**Worked solution: a target estimated Vickers hardness among crystals that contain indium**

Question: which of these 13 crystals that contain indium reaches an estimated Vickers hardness of 5.20 GPa, within 0.30 GPa? I answer it by calculating candidates one by one with PET-OMat-S in UPET. From earlier calculations, the candidates have the following volumes per atom.

| candidate | structure | volume per atom (Å³) |
|---|---|---|
| Al2GaIn3N6 | P3m1 | 13.47 |
| InSb | wurtzite | 36.52 |
| Al8GaInP10 | Pm | 21.38 |
| AlGa4InAs3P3 | P1 | 23.15 |
| Ga3InSb4 | P-43m | 31.63 |
| In4As3P | R3m | 28.84 |
| Al3GaIn4N8 | Cm | 13.35 |
| In3AsP2 | Imm2 | 27.47 |
| Al2In4Sb3As3 | Cm | 30.69 |
| In2SbAs | P-4m2 | 33.04 |
| InBAs2 | P-4m2 | 20.89 |
| GaInBN3 | Imm2 | 10.74 |
| Ga3In4AsP6 | R3m | 24.47 |

In earlier results for crystals that contain indium, the estimated Vickers hardness is mostly lower when the volume per atom is larger. This tells me which candidate to try.

I begin with Al2In4Sb3As3 and get an estimated Vickers hardness of 3.38 GPa. Too low. I move to a smaller volume per atom and choose Ga3In4AsP6 (24.47 Å³), which gives 5.24 GPa. That matches the target of 5.20 GPa within the tolerance, so I stop here.